# Screening of crystals that contain germanium by Debye temperature

Search over 11 crystals that contain germanium. Target Debye temperature: 276 K within 10 K. Each candidate is a separate SevenNet-0 calculation in SevenNet. Known mean nearest-neighbour distances from earlier calculations, listed by candidate:

| candidate | mean nearest-neighbour distance (Å) |
|---|---|
| Al2GeSe (I-42d) | 2.48 |
| Si2GeSn3N8 (Pm) | 1.85 |
| ZnGeAs2 (P-4m2) | 2.48 |
| Cd2SiGeN4 (Pc) | 1.92 |
| Ni3PdGe4 (Pm) | 2.40 |
| Ga4Ge2SeS (I-4) | 2.47 |
| MgGeO3 (Cm) | 1.85 |
| HfCo2Si4Ge (Pm) | 2.34 |
| VMo2Si5Ge (Cm) | 2.58 |
| YTaSiGeO8 (I-4) | 1.80 |
| CdGeAs2 (I-42d) | 2.54 |

Known trend for crystals that contain germanium: as mean nearest-neighbour distance rises, Debye temperature mostly falls. The choice of candidates follows this. CdGeAs2 is calculated first. It gives 171 K. That is too low. Next comes a crystal with a smaller mean nearest-neighbour distance: HfCo2Si4Ge, at 2.34 Å. It gives 314 K. By a straight line through the last two points, the target lies at a mean nearest-neighbour distance of about 2.39 Å. The next pick is Ni3PdGe4 (2.40 Å), which gives 254 K. End of search. The mean nearest-neighbour distance of the wanted crystal should be between 2.34 Å and 2.40 Å. That estimate rests on the results and on the search rule. No untried candidate falls in this range. The closest result came from Ni3PdGe4: 254 K. Total: three runs.